The aim is to identify which of 10 arsenic-doped crystals that contain oxygen has a gap between filled and empty levels of 4.181 eV, to within 0.200 eV. The gap between filled and empty levels is calculated with r2SCAN in VASP 6.6.1, one candidate at a time. Values of the distance to the site's neighbours, obtained in earlier calculations, are available for all candidates and are given below.

\begin{tabular}{lrrr}
\hline
candidate & crystal structure & defect & mean distance to neighbours (Å) \\
\hline
SnO2 & Pa-3 & As-doped, cell of 24 atoms & 2.2598 \\
CuBiSeO & P4/nmm & As-doped, cell of 32 atoms & 2.4299 \\
SrO & rock salt & As-doped, cell of 32 atoms & 2.8409 \\
ScPO4 & I4\_1/amd & As-doped, cell of 36 atoms & 1.6789 \\
Al2O3 & R-3c & As-doped, cell of 40 atoms & 2.0931 \\
YPO4 & I4\_1/amd & As-doped, cell of 36 atoms & 1.6828 \\
SiCO4 & I4\_1md & As-doped, cell of 24 atoms & 1.7147 \\
Pb3O4 & Pbam & As-doped, cell of 28 atoms & 1.8827 \\
LaCuSO & P4/nmm & As-doped, cell of 32 atoms & 2.4112 \\
ZnN2O6 & Pa-3 & As-doped, cell of 36 atoms & 1.6408 \\
\hline
\end{tabular}

In selecting candidates, use is made of the observation, based on earlier results for arsenic-doped crystals that contain oxygen, that a larger distance to the site's neighbours is mostly associated with a smaller gap between filled and empty levels.

Starting with As-doped SrO, the calculated gap between filled and empty levels is 0.000 eV. This value is too low, so a crystal with a smaller distance to the site's neighbours is considered next: As-doped Al2O3, whose distance to the site's neighbours is 2.0931 Å. It gives 4.144 eV. For As-doped Al2O3, the result of 4.144 eV meets the target of 4.181 eV, so the search concludes after two runs.